### Finding the biaxial strain in the (001) plane at which HfSiO4 (I4_1/amd) reaches a given maximum zone-centre phonon frequency without LO shift

At which biaxial strain in the (001) plane does HfSiO4 (I4_1/amd) have a maximum zone-centre phonon frequency without LO shift of 1049.05 cm⁻¹, within 4.00 cm⁻¹? The calculations below, done with r2SCAN in the unnamed code, answer this. We can only run the calculations at -3, -1.5, 0, +1.5 and +3 %.

At 0 %, the first run gives 1026.15 cm⁻¹.

Too low. One point does not tell which way to move, so the next run is at +3 % and gives 992.33 cm⁻¹.

The linear estimate from the last two runs is about -2.0 %. The closest setting available is -1.5 %, giving 1048.19 cm⁻¹.

The result is within the tolerance. The search is finished after three runs.